Matching a chosen electron affinity among films with (10-10) faces: a worked exercise

Our target is an electron affinity of 2.25 eV, with a tolerance of 0.10 eV. The candidates are 15 films with (10-10) faces. We compute their electron affinities one by one with PBEsol in GPAW 26.7.0. Before starting, we collect the band gap of each candidate. These results come from earlier calculations and appear in the table below.

```
candidate              crystal structure    film  band gap (eV)
InSb(10-10)                     wurtzite  12.0 Å            0.6
SiGe5C6(10-10)                      P31m   9.5 Å            0.4
HgS(10-10)                        P6_3mc   7.2 Å            0.3
NaSrAs(10-10)                      P-62m  13.5 Å            0.5
AlGa3In2As6(10-10)                  P31m  12.3 Å            1.0
MgS(10-10)                        P6_3mc  10.4 Å            2.4
LuF3(10-10)                        P-3m1  13.4 Å            6.6
MgO(10-10)                      wurtzite  17.2 Å            2.9
MgSe(10-10)                     wurtzite  18.3 Å            2.5
CrF3(10-10)                         R-3c   5.7 Å            0.5
ZnTe(10-10)                       P6_3mc  12.4 Å            0.5
ZnBe3Cd2Te3Se3(10-10)               P31m  18.3 Å            1.5
ZnS(10-10)                        P6_3mc  10.9 Å            1.0
AlAs(10-10)                     wurtzite   3.5 Å            2.4
SnO2(10-10)                       P3_121  10.6 Å            1.3
```

Earlier results give us a guide for films with (10-10) faces. In them, the band gap and the electron affinity mostly move in opposite directions. So a larger band gap points to a smaller electron affinity. First we take AlAs(10-10). Its electron affinity is 3.23 eV. Too high. Next comes MgO(10-10), with a larger band gap of 2.9 eV. It yields 2.56 eV. The result exceeds the target. The next candidate should have a larger band gap. We take LuF3(10-10), whose band gap is 6.6 eV, and obtain 2.15 eV. This lies within the tolerance. The search therefore stops at this crystal.